The aim is to find, among 11 crystals that contain zinc, one with a band gap of 1.233 eV within 0.100 eV. Candidates are calculated one after the other with RPBE in GPAW. Structural relaxation was done separately, with LDA, before these calculations.

The table below gives the known mean atomic mass of every candidate.

```
candidate	mean atomic mass (u)
Sr2ZnWO6 (P2_1/c)	52.0
Zn2AsBr (P3m1)	71.4
MgZn2O3 (Imm2)	33.8
SrCa3Zn2W2O12 (P1)	44.9
MnZn3 (Cu3Au type)	62.8
MgZn2CdO4 (Pmm2)	41.4
Ca2ZnWO6 (P2_1/c)	42.5
SrCaZnWO6 (Pc)	47.3
Sr3CaZn2W2O12 (P1)	49.7
MgZn2Se3 (Imm2)	65.3
Zn5CdHg2Te8 (Pm)	116.3
```

For crystals that contain zinc, earlier results indicate that the band gap is mostly smaller where the mean atomic mass is higher. The choice of candidates follows this.

We start with MnZn3, which gives 0.000 eV. This lies below the target. With its lower mean atomic mass of 41.4 u, MgZn2CdO4 is calculated next and gives 0.924 eV. A linear estimate from the last two results places the target near a mean atomic mass of 34.2 u. The closest remaining candidate is MgZn2O3, at 33.8 u, with 1.659 eV. The search produced no match. Its rule and the results obtained narrow the required mean atomic mass to between 33.8 u and 41.4 u, and no candidate still untested lies in that range. Of the crystals computed, MgZn2CdO4 gave the closest value, 0.924 eV.